For Cu3AsS4 (Pmn2_1), we search for the biaxial strain in the (001) plane that brings the mean nearest-neighbour distance to 2.254 Å within 0.001 Å. Each run is a PET-MAD-S 1.6 calculation in UPET. Keep in mind that calculations can be run only at -1.5, -0.75, 0, +0.75 and +1.5 %, so the answer has to be one of these settings.

At 0 %, the first calculation gives 2.261 Å.
The result so far is too high, and stretching a crystal usually moves its atoms apart. On that basis the search continues with -1.5 %, which returns 2.248 Å.
The last two points, joined by a straight line, suggest about -0.81 %. We take the nearest available setting, -0.75 %, which gives 2.254 Å.
With this result inside the tolerance, the search is complete. It took three runs in total.

The runs discussed above are listed in the table that follows, in the order they were performed.

| strain (%) | mean nearest-neighbour distance (Å) |
|---|---|
| 0 | 2.261 |
| -1.5 | 2.248 |
| -0.75 | 2.254 |